AlInAs2 (R3m): the pressure that gives a lattice parameter a of 4.019 Å within 0.007 Å is sought. Each run uses PBEsol in GPAW. Runs are possible only at 0, 2, 4 and 8 GPa.

The first calculation, at 0 GPa, returns 4.156 Å. As pressure usually shortens the lattice parameters, a value that is too high calls for a step toward 2 GPa. That run gives 4.116 Å.

The last two runs put the target at about 6.8 GPa on a straight line. The closest setting, 8 GPa, gives 4.019 Å. This is within tolerance of the target, so the search ends.

The table gives all runs described here, in chronological order.

| pressure (GPa) | a (Å) |
|---|---|
| 0 | 4.156 |
| 2 | 4.116 |
| 8 | 4.019 |